# Which of the crystals of space group Cmmm has the wanted volume per atom

The question is which of 12 crystals of space group Cmmm reaches a volume per atom of 16.12 Å³ within 0.50 Å³. Each candidate gets its own PBEsol calculation in CP2K 2026.2.

Below are the candidates with their known mean atomic mass.

```
candidate  mean atomic mass (u)
Ge3SnTe4                  105.9
HfSiGe2O8                  40.0
In3Ni2Ag                   95.0
Ge3SnS4                    58.1
TaWO4                      71.5
Mg7ZnSe8                   54.2
Ge3SnSe4                   81.6
TiAl3                      32.2
MoSi                       62.0
AlWSe4                     87.8
CoCu3                      62.4
NbAl3                      43.5
```

The choice is guided by earlier results for crystals of space group Cmmm, where a higher mean atomic mass has mostly come with a larger volume per atom.

The first run, on Ge3SnTe4, gives 27.97 Å³.

The result is too high. Next is Mg7ZnSe8, whose mean atomic mass is lower at 54.2 u, and it gives 20.77 Å³.

Too high, so I move to a lower mean atomic mass and pick TiAl3 (32.2 u). The result is 16.09 Å³.

This crystal meets the target within the tolerance, and I stopped after three runs.